**Finding the biaxial strain in the (0001) plane that gives MgZnO2 (R-3m) a target strain normal to the plane**

For MgZnO2 (R-3m), I need the biaxial strain in the (0001) plane that brings the strain normal to the plane to 1.11 %, within 0.10 %. The runs use PBE in SIESTA 5.4.2. The available settings are -2, -1, +1 and +2 %, and nothing in between.

I start at +2 %. It gives -1.18 %. Current result: too low. Because a crystal that is stretched in a plane usually gets thinner across it, the next setting is +1 %. It gives -0.61 %. From a straight line through the last two runs: about -2.0 %. Next run at -2 %, the closest I can use. Result: 1.08 %. That is within the tolerance, so I stop here.